# The ionisation energy of films that contain chlorine: a search for a target value

Which of 8 films that contain chlorine has an ionisation energy of 8.6 eV, within 0.1 eV? To find out, the ionisation energy is calculated for one candidate at a time with HSE06@PBE in GPAW 26.7.0. The structures used here were not relaxed with the same method but had been relaxed beforehand with LDA. From earlier calculations, we know the band gap of each candidate. The values are collected in the table below.

```
candidate,crystal structure,film,band gap (eV)
K2BrCl(10-10),R-3m,3.8 Å,4.4
Zn3Hg3Cl2F10(100),–,"10 Å, Cl at the surface",2.0
Ba2PCl(11-20),R-3m,9.1 Å,1.8
Os2P2NCl(010),Pc,5.6 Å,0.7
Cs2GeCl6(111),Fm-3m,5.7 Å,3.8
K2ICl(11-20),R-3m,4.5 Å,4.9
Li2LuCl5(100),I4/m,8.1 Å,5.2
KAuCl4(100),I4/mcm,10.6 Å,2.9
```

For films that contain chlorine, earlier results suggest that the band gap and the ionisation energy tend to rise together: a larger band gap mostly comes with a higher ionisation energy. This guides the choice of candidates.

Taking KAuCl4(100) first, we obtain 8.0 eV. Being below the target, the result points toward a larger band gap, so we calculate Cs2GeCl6(111) (3.8 eV) and find 7.5 eV. The result for Cs2GeCl6(111) moved away from the target, against the rule of thumb, so the band gap is clearly not all that counts. The search continues nonetheless. Because the last value is too low, the next candidate should have a larger band gap. K2ICl(11-20), at 4.9 eV, is chosen and yields 6.3 eV. With K2ICl(11-20), the value moved away from the target rather than toward it. This shows that the band gap is not the only factor, and the search goes on. Since the value lies below the target, we turn to a crystal with a larger band gap, namely Li2LuCl5(100) with 5.2 eV, and obtain 8.5 eV. Because this result meets the target of 8.6 eV within the tolerance, this crystal is the one the search was after.